Matching a desired formation energy within a set of crystals that contain molybdenum

We want to find, among 14 crystals that contain molybdenum, one whose formation energy is −0.8941 eV/atom to within 0.0400 eV/atom. Each candidate is calculated in turn with LDA in GPAW. The following table gives the mean nearest-neighbour distance of the candidates, as found in earlier calculations.

```
candidate  structure  mean nearest-neighbour distance (Å)
TaMo2N3        P-6m2                                 2.16
Zn6Mo          Fm-3m                                 2.64
Nb2VMoSi8     P4/mmm                                 2.58
MoPbO4        I4_1/a                                 1.89
Nb2W3Mo2        C2/m                                 2.71
MoSi2         I4/mmm                                 2.57
Nb2W2Mo         C2/m                                 2.69
NiMo2          P-3m1                                 2.61
MoSeS          P-3m1                                 2.42
W3Mo           Fm-3m                                 2.71
TaW2Mo         F-43m                                 2.73
NbMo        I4_1/amd                                 2.74
IrMo         WC type                                 2.71
TiNbMo2         Cmmm                                 2.67
```

The choice is guided by a trend seen in earlier results for crystals that contain molybdenum: a larger mean nearest-neighbour distance mostly comes with a higher formation energy.

The search opens with Zn6Mo, whose formation energy is −0.0165 eV/atom. The value lies above the target, so the next candidate should have a smaller mean nearest-neighbour distance. We choose MoSeS (2.42 Å) and obtain −0.9129 eV/atom. The result agrees with −0.8941 eV/atom within the tolerance, so this is the crystal that was sought.